Crystals that contain antimony: a search by maximum zone-centre phonon frequency without LO shift

Which of 8 crystals that contain antimony has a maximum zone-centre phonon frequency without LO shift of 188 cm⁻¹, within 7 cm⁻¹? I calculate the maximum zone-centre phonon frequency without LO shift with PET-MAD-S 1.6+D3(BJ) in UPET, one candidate at a time. For each candidate, the bulk modulus is known from earlier work, and I collect the values in the following table.

| candidate | bulk modulus (GPa) |
|---|---|
| Al2SbAs (R3m) | 60 |
| Bi2Sb2Te3Se3 (C2/m) | 33 |
| AlGaSbP (R3m) | 66 |
| Ga6SbAsP4 (Pm) | 72 |
| Al4SbAs3 (P-43m) | 64 |
| In3SbAsP (P3m1) | 55 |
| Li2BiSbO6 (R3) | 130 |
| GaIn5Sb6 (P-4m2) | 45 |

Earlier results for crystals that contain antimony show that those with a higher bulk modulus mostly have a higher maximum zone-centre phonon frequency without LO shift. I use this to choose the next candidate.

1. I start with Al2SbAs. The calculation gives 358 cm⁻¹.
2. Too high. The next candidate should have a lower bulk modulus, so I pick GaIn5Sb6 (45 GPa), which gives 205 cm⁻¹.
3. From a linear estimate through the last two results, I expect the target near a bulk modulus of 43 GPa. The closest remaining candidate is Bi2Sb2Te3Se3, at 33 GPa. It yields 183 cm⁻¹.

With this result I have found the crystal I was looking for.